Which of 8 crystals that contain sulfur reaches an electronic permittivity of 5.480, within 0.070, is settled by calculation. With r2SCAN+D4 in the unnamed plane-wave code, the candidates are treated one at a time. A word on the structures: they were relaxed with r2SCAN before the calculations reported here. For each candidate, the band gap is already known from previous calculations, and the table below gathers them.

```
candidate,band gap (eV)
In2TeS (Pmn2_1),1.5
CdS (R3m),1.6
ZnS (R3m),2.8
AlGaAg2S4 (I-4),2.0
Ga2S3 (Cc),2.3
Li2In2SeS3 (C2),2.5
AlGaCu2S4 (I-4),1.7
CuAg2Se2C3SN3 (Cm),2.2
```

Earlier results for crystals that contain sulfur show that those with a larger band gap mostly have a lower electronic permittivity. This guides the choice of the next candidate. We begin with Li2In2SeS3 and obtain 4.806. To bring the value up, we move to a smaller band gap and take Ga2S3, at 2.3 eV. The calculation gives 5.461. With this, the crystal that matches the target of 5.480 has been found.